The question is which of 11 crystals of three elements has a formation energy of −1.336 eV/atom, within 0.060 eV/atom. The formation energy is calculated with PBE in CP2K, one candidate at a time. For each candidate, the mean nearest-neighbour distance was calculated earlier. The table below collects these values.

```
candidate         structure  mean nearest-neighbour distance (Å)
AlCuSe2               I-42d                                 2.44
GeSn2P4              P2_1/m                                 2.46
NaPd2O3                R-3m                                 2.12
HfV5N6                P-6m2                                 2.08
LaFe3Si2             P6/mmm                                 2.52
MgSiN2                  R3m                                 1.80
HfSO           half-Heusler                                 2.47
SrVO3      cubic perovskite                                 2.10
Na5Li3O4              P-43m                                 2.29
Li3TlTe3              Pm-3m                                 3.02
NbAlRu2              P4/mmm                                 2.68
```

Among crystals of three elements, a larger mean nearest-neighbour distance mostly goes with a higher formation energy. Earlier results show this. The search uses it as a guide.

The first candidate is Li3TlTe3. Its formation energy comes out as −0.532 eV/atom. The last result is too high. A crystal with a smaller mean nearest-neighbour distance is next. This is NbAlRu2, with a mean nearest-neighbour distance of 2.68 Å. It gives −0.562 eV/atom. Since the value is too high, Na5Li3O4 follows. Its mean nearest-neighbour distance of 2.29 Å is smaller. The calculation gives −1.301 eV/atom. This crystal is the one sought. The search ends after three runs.